Among 11 crystals of space group Pnc2 that contain oxygen, we look for one whose density is 5.0 g/cm³, to within 0.1 g/cm³. Each candidate is calculated separately with PBEsol, using Quantum ESPRESSO.

Each candidate comes with a known mean atomic mass, listed here.

| candidate | mean atomic mass (u) |
|---|---|
| ZrTiO4 | 33.8 |
| NbAlO4 | 30.6 |
| GeSnO4 | 42.6 |
| CsAlSiO4 | 36.0 |
| TiWO4 | 49.3 |
| SnSiO4 | 35.1 |
| HfSnO4 | 60.2 |
| TiGeO4 | 30.7 |
| TiNbO4 | 34.1 |
| ZrHfO4 | 55.6 |
| TiVO4 | 27.1 |

The choice is guided by what earlier results show for crystals of space group Pnc2 that contain oxygen. Within this group, a higher mean atomic mass mostly comes with a higher density. We begin with TiVO4, which gives 4.6 g/cm³. The result is below the target. We therefore choose a candidate with a higher mean atomic mass, namely NbAlO4 at 30.6 u, and obtain 5.0 g/cm³. Since this falls within the tolerance, this crystal is the answer, found after two runs.